Selection among crystals of three elements by effective hole mass

We search 9 crystals of three elements for an effective hole mass of 1.3 mₑ, allowing a tolerance of 0.1 mₑ. Each candidate is treated individually with FLEUR at the PW91 level. Structural relaxation preceded the present calculations and was carried out with PBE. Earlier calculations provide the band gap for every candidate, as summarised in the following table.

```
candidate                   band gap (eV)
Ba2NF (P-3m1)                         1.6
Cd4TeS3 (Pmm2)                        0.3
CsPbBr3 (cubic perovskite)            1.8
BaSrO2 (P4/mmm)                       2.3
Cd2TeS (P-4m2)                        0.4
Li4PH (I4_1/a)                        1.2
Sc5In2N7 (R-3m)                       0.8
Sc5Al2N7 (R-3m)                       0.3
Ag2SiF6 (Fm-3m)                       2.4
```

As earlier results for crystals of three elements show, candidates whose band gap is larger usually have an effective hole mass that is larger as well. The search is steered by this trend.

Calculation of the effective hole mass of Cd4TeS3, the first candidate, gives 0.5 mₑ. The result being too low, the search proceeds to Sc5In2N7, whose band gap of 0.8 eV is larger. It returns 0.4 mₑ. Contrary to the rule of thumb, Sc5In2N7 moved the result away from the target. Evidently the band gap does not account for everything, and the search goes on. With the result too low, Ba2NF is selected for its larger band gap (1.6 eV). Its calculated value is 2.4 mₑ. A linear estimate places the target at a band gap of about 1.2 eV. Among the candidates still available, Li4PH (1.2 eV) lies nearest and returns 1.3 mₑ. This identifies the crystal sought, and no further candidates need to be examined.